The question here is which of 10 gallium-doped crystals has a change in volume per atom of 0.8 %, within 0.1 %. We calculate the change in volume per atom one candidate at a time, with r2SCAN+SOC in the unnamed plane-wave code.

Earlier calculations give the distance to the site's neighbours of all candidates, collected in the following table.

```json
[
  {"candidate": "HfTiSiC", "crystal structure": "Pm", "defect": "Ga-doped, cell of 32 atoms", "mean distance to neighbours (Å)": 2.6092},
  {"candidate": "CdCu2GeS4", "crystal structure": "Pmn2_1", "defect": "Ga-doped, cell of 32 atoms", "mean distance to neighbours (Å)": 2.2786},
  {"candidate": "CuSn", "crystal structure": "NiAs type", "defect": "Ga-doped, cell of 32 atoms", "mean distance to neighbours (Å)": 2.6215},
  {"candidate": "AgInTe2", "crystal structure": "P-4m2", "defect": "Ga-doped, cell of 32 atoms", "mean distance to neighbours (Å)": 2.6689},
  {"candidate": "YSi2", "crystal structure": "I4_1/amd", "defect": "Ga-doped, cell of 54 atoms", "mean distance to neighbours (Å)": 2.3885},
  {"candidate": "MnAl12", "crystal structure": "Im-3", "defect": "Ga-doped, cell of 26 atoms", "mean distance to neighbours (Å)": 2.7709},
  {"candidate": "CoSi2", "crystal structure": "fluorite", "defect": "Ga-doped, cell of 24 atoms", "mean distance to neighbours (Å)": 2.3621},
  {"candidate": "NbAlRu2", "crystal structure": "Heusler", "defect": "Ga-doped, cell of 32 atoms", "mean distance to neighbours (Å)": 2.6764},
  {"candidate": "Cu2ZnSnS4", "crystal structure": "I-4", "defect": "Ga-doped, cell of 40 atoms", "mean distance to neighbours (Å)": 2.3114},
  {"candidate": "ZnCu2GeSe4", "crystal structure": "I-42m", "defect": "Ga-doped, cell of 32 atoms", "mean distance to neighbours (Å)": 2.4453}
]
```

The search draws on a trend seen in earlier results for gallium-doped crystals: a larger distance to the site's neighbours mostly comes with a smaller change in volume per atom. The first candidate is Ga-doped NbAlRu2, and its change in volume per atom comes out at 0.0 %. The result is below the target. Next is Ga-doped ZnCu2GeSe4, whose distance to the site's neighbours is smaller at 2.4453 Å, and it comes out at 1.1 %. Going by a straight line through the last two points, the target should sit at a distance to the site's neighbours of about 2.5083 Å. The best match still available is Ga-doped HfTiSiC, with 2.6092 Å. Its result is 0.4 %. The search ends here without a match. Based on the results so far and the rule that guided the search, the wanted crystal should have a distance to the site's neighbours between 2.4453 Å and 2.6092 Å, but none of the untried candidates falls in that range. The closest result came from Ga-doped ZnCu2GeSe4, at 1.1 %.